## Tuning the density of SnPb3O4 (Pm) by biaxial strain in the (001) plane

I want to know at what biaxial strain in the (001) plane the density of SnPb3O4 (Pm) comes to 8.438 g/cm³, within 0.030 g/cm³, and I determine this from rev-vdW-DF2 calculations run in VASP. Runs are available only at -2, -1, 0, +1 and +2 %.

Starting point: 0 %, with a result of 8.701 g/cm³.

The value so far is too high. Since stretching a crystal usually lowers its density, I moved to +1 %, which gave 8.574 g/cm³.

A linear estimate from the last two points puts the target near +2.1 %. I ran the closest setting, +2 %, and got 8.450 g/cm³.

That is close enough. The answer is +2 %, with 8.450 g/cm³, found in three runs.